The uniaxial stress of InP (zinc blende) was to be brought to 1.92 GPa, within 0.20 GPa, by choosing the strain along [110] under uniaxial stress. Each run used PBEsol in VASP. Runs were possible only at -2.4, -1.2, +1.2 and +2.4 %.

Run 1 was made at -2.4 % and gave -2.19 GPa. The last value came out too low. As more stretching needs more tensile stress, the appropriate side was clear, and +1.2 % produced 1.03 GPa.

A linear estimate from the last two runs put the target near +2.2 %. The run at +2.4 %, the closest setting available, gave 2.01 GPa. The result fell inside the tolerance, so no further runs were made. The search took three runs.